We determine the thickness of a film with (11-20) faces at which the mean nearest-neighbour distance of MgPtO2 (R-3m) reaches 1.958 Å to within 0.001 Å, using MACE-MPA-0 calculations in MACE. The search is restricted to the discrete settings 4.5, 5.9, 7.4 and 8.9 Å.

An initial run at 7.4 Å yields 1.956 Å. With the result too low and only one point available, the trend cannot be inferred, so we also calculate at 4.5 Å, obtaining 1.940 Å.

The direction of the last step was incorrect. Reversing to 8.9 Å gives 1.958 Å. The target is reproduced within the tolerance, and the search terminates at this point.